This search asks which of 11 crystals of space group Cmcm reaches a volume per atom of 23.691 Å³, with a tolerance of 0.500 Å³. The calculations use PBE in SIESTA and treat the candidates one by one. Before calculating anything, we collect the known mean atomic mass of every candidate in a table.

```
candidate  mean atomic mass (u)
Na3TiF8                    22.4
InCd2C                     87.9
LaPt                      167.0
TiSi2                      34.7
CaSi                       34.1
Na3HfF8                    33.3
K2CuAs                     54.2
Na3ZrF8                    26.0
Hg2PbP2                   134.1
K2AgSb                     77.0
Mg3CdF8                    28.1
```

For crystals of space group Cmcm, earlier results suggest that a higher mean atomic mass usually goes together with a larger volume per atom. This gives us a useful hint about which candidate to try next. We begin with LaPt, whose volume per atom comes out as 25.380 Å³. Since the result is too high, the next candidate should have a lower mean atomic mass. Hg2PbP2, at 134.1 u, gives 23.738 Å³. That is close enough to 23.691 Å³, which makes this crystal the one we wanted. We needed two runs to find it.